The aim was to find which of 12 crystals of space group Immm had a density of 3.7 g/cm³, within 0.4 g/cm³. The density was calculated for one candidate at a time with PET-OMAD-S in UPET 0.3.1.

The mean atomic mass of every candidate was already known and is listed below.

| candidate | mean atomic mass (u) |
|---|---|
| Mg3ZnF8 | 24.19 |
| ZrW2C3 | 82.49 |
| Al2Cu | 39.17 |
| Sr2CdPt2 | 135.56 |
| Ge3SnO8 | 38.72 |
| Ta2SiGe | 115.65 |
| Al8Ru3Os | 59.11 |
| La2YSe3 | 100.61 |
| Cd2CuO3 | 56.06 |
| SnPb3O8 | 72.36 |
| Ta2NbC3 | 81.81 |
| K2PdS2 | 49.75 |

Earlier results for crystals of space group Immm showed that those with a higher mean atomic mass mostly had a higher density. This guided the choice of candidates.

1. The first candidate was SnPb3O8, with a density of 8.7 g/cm³.
2. Since the value was too high, Mg3ZnF8 was calculated next, as its mean atomic mass of 24.19 u was lower. The result was 3.6 g/cm³.

This crystal satisfied the target within the tolerance, and no further candidates were checked.